The search covers 8 crystals of space group P-6m2 for a maximum zone-centre phonon frequency without LO shift of 218.2 cm⁻¹ ± 10.0 cm⁻¹. Each candidate is calculated separately with MACE-MPA-0 in MACE 0.3.16.

Candidates and their mean atomic mass, known beforehand:

| candidate | mean atomic mass (u) |
|---|---|
| Ga2CO | 42 |
| Nb6AlSiC4 | 55 |
| Sc2CoSnO6 | 36 |
| Co6RuW | 80 |
| Ba2Zr2Te3Se3 | 108 |
| GaInNi2Cu2 | 72 |
| Lu2ScGaS6 | 66 |
| VRuN2 | 45 |

Earlier results for crystals of space group P-6m2 show that those with a higher mean atomic mass mostly have a lower maximum zone-centre phonon frequency without LO shift. This guides the choice of the next candidate.

First run: Lu2ScGaS6, giving 365.8 cm⁻¹. The value is too high. Co6RuW, whose mean atomic mass is higher at 80 u, gives 251.7 cm⁻¹. Ba2Zr2Te3Se3 follows, chosen for its higher mean atomic mass of 108 u. Result: 214.9 cm⁻¹. This is close enough to 218.2 cm⁻¹. The crystal sought has been found after three runs.